Question: at which biaxial strain in the (0001) plane does the mean nearest-neighbour distance of ZrWN2 (P-6) reach 2.091 Å, within 0.002 Å? Answered by calculations with PET-OMat-S in UPET. Settings that can be run are limited to -3, -2, -1 and 0 %.

Run 1, at 0 %, gives 2.114 Å.

So far the value is too high. The next run uses -1 %, chosen because stretching a crystal usually moves its atoms apart. It gives 2.103 Å.

From a linear estimate through the last two points, the target lies at about -2.1 %. The nearest setting available is -2 %, which gives 2.092 Å.

The target was 2.091 Å, and this result is within tolerance. Done.

All runs described above are listed below in the order they were made.

<table>
<tr><th>strain (%)</th><th>mean nearest-neighbour distance (Å)</th></tr>
<tr><td>0</td><td>2.114</td></tr>
<tr><td>-1</td><td>2.103</td></tr>
<tr><td>-2</td><td>2.092</td></tr>
</table>